Finding the biaxial strain in the (001) plane at which ZrHfO4 (P-4m2) reaches a target mean nearest-neighbour distance

The mean nearest-neighbour distance of ZrHfO4 (P-4m2) is to be brought to 2.0480 Å, within 0.0020 Å. The required biaxial strain in the (001) plane is found by runs with PET-OMat-S, done in UPET. Only the settings -3, -2, -1 and 0 % are available for runs.

The first run is made at 0 %. It gives 2.0695 Å. -1 % is chosen next. The reason is that the current value is too high and stretching a crystal usually moves its atoms apart. The run at -1 % gives 2.0595 Å.

The target is placed at about -2.1 % by a straight line through the last two runs. The run at -2 %, the nearest setting, gives 2.0493 Å. This lies within the tolerance of the target. The search is finished after three runs.